Picking a candidate from crystals with the rock-salt structure by lattice parameter a

The question is which of 12 crystals with the rock-salt structure has a lattice parameter a of 5.191 Å, within 0.040 Å. We calculate the lattice parameter a one candidate at a time with r2SCAN+rVV10 in VASP 6.6.1. The table gives the mean atomic mass of each candidate, which is known in advance.

```
candidate	mean atomic mass (u)
GeSe	75.80
YSb	105.33
LiI	66.92
ScSb	83.36
GeSn	95.67
LaSb	130.34
LaSe	108.94
ScS	38.51
InF	66.91
FeS	43.95
ZrAs	83.07
YSe	83.94
```

Among crystals with the rock-salt structure, those with a higher mean atomic mass mostly have a larger lattice parameter a as well, judging by earlier results. That shapes which candidate we try.

For the first candidate, LaSb, the lattice parameter a is 6.536 Å.

That is too high, so we move to a crystal with a lower mean atomic mass: ScS, at 38.51 u. It gives 5.202 Å.

That matches the target of 5.191 Å, and the search ends with this crystal.